# Share of Cd replaced by Zn needed for Cd3Se2S (R3) to reach a target mean nearest-neighbour distance

The task was to find the share of Cd replaced by Zn at which the mean nearest-neighbour distance of Cd3Se2S (R3) reached 2.40 Å, within 0.01 Å. This was determined with r2SCAN calculations in VASP. Runs were restricted to 0, 16.7, 66.7, 83.3 and 100 %.

A first calculation at 66.7 % returned 2.42 Å. Too high. A further run at 100 % was made to establish the direction and returned 2.38 Å. By linear estimate from the two latest runs, the target lay near 83 %. The next run used 83.3 % and gave 2.40 Å. The result met the target of 2.40 Å within the tolerance, so no further runs were made.

All runs from the steps above were collected in the table below, earliest first.

```
share replaced (%)  mean nearest-neighbour distance (Å)
66.7                                               2.42
100                                                2.38
83.3                                               2.40
```